The aim here is to identify, among 12 films that contain thorium, a crystal whose density of states near the Fermi level equals 0.66 states/eV per atom within 0.04 states/eV per atom. Candidates are calculated one after another with PBEsol in the unnamed plane-wave code. The mean nearest-neighbour distance of each candidate is known from earlier calculations and is listed below.

```json
[
  {"candidate": "ThCo2As2(100)", "crystal structure": "P4/nmm", "film": "8.3 Å", "mean nearest-neighbour distance (Å)": 2.4113},
  {"candidate": "ThN(001)", "crystal structure": "rock salt", "film": "10.2 Å", "mean nearest-neighbour distance (Å)": 2.4206},
  {"candidate": "Th2SnSb(001)", "crystal structure": "–", "film": "13 Å, Sn at the surface", "mean nearest-neighbour distance (Å)": 3.1189},
  {"candidate": "ThGaRh(10-10)", "crystal structure": "P-62m", "film": "12.3 Å", "mean nearest-neighbour distance (Å)": 2.7116},
  {"candidate": "Th3Cd4Hg2(11-20)", "crystal structure": "–", "film": "7 Å, Cd at the surface", "mean nearest-neighbour distance (Å)": 3.0074},
  {"candidate": "Th3Y(111)", "crystal structure": "Cu3Au type", "film": "8.6 Å", "mean nearest-neighbour distance (Å)": 3.4256},
  {"candidate": "ThCu2Ge2(100)", "crystal structure": "–", "film": "8 Å, Cu at the surface", "mean nearest-neighbour distance (Å)": 2.5289},
  {"candidate": "ThAgPO(100)", "crystal structure": "P4/nmm", "film": "9.9 Å", "mean nearest-neighbour distance (Å)": 2.4140},
  {"candidate": "ThCu2Si2(100)", "crystal structure": "I4/mmm", "film": "8.2 Å", "mean nearest-neighbour distance (Å)": 2.4820},
  {"candidate": "Th3B2C3(110)", "crystal structure": "P2/m", "film": "7.8 Å", "mean nearest-neighbour distance (Å)": 2.0217},
  {"candidate": "Th4ZnAg(101)", "crystal structure": "–", "film": "9 Å, Zn at the surface", "mean nearest-neighbour distance (Å)": 3.0126},
  {"candidate": "Th2Al(101)", "crystal structure": "I4/mcm", "film": "6.7 Å", "mean nearest-neighbour distance (Å)": 3.0176}
]
```

In earlier results for films that contain thorium, the mean nearest-neighbour distance and the density of states near the Fermi level mostly rise together, those with a larger mean nearest-neighbour distance having a higher density of states near the Fermi level. This serves as a guide to the choice.

The first candidate is ThN(001), for which the density of states near the Fermi level comes out as 0.55 states/eV per atom. This result is too low, so a crystal with a larger mean nearest-neighbour distance is taken next: ThCu2Ge2(100), with a mean nearest-neighbour distance of 2.5289 Å. It gives 0.50 states/eV per atom. The result for ThCu2Ge2(100) has moved away from the target, contrary to the rule of thumb, which indicates that the mean nearest-neighbour distance is not the only factor involved. The search nonetheless continues. Being too low, this value points to a crystal with a larger mean nearest-neighbour distance. Th3Cd4Hg2(11-20), with 3.0074 Å, is calculated next and gives 1.08 states/eV per atom. A straight line through the preceding two results meets the target at a mean nearest-neighbour distance of approximately 2.6609 Å. The candidate closest to this is ThGaRh(10-10), with 2.7116 Å, and it yields 0.68 states/eV per atom. This crystal is therefore the one sought, and the search ends.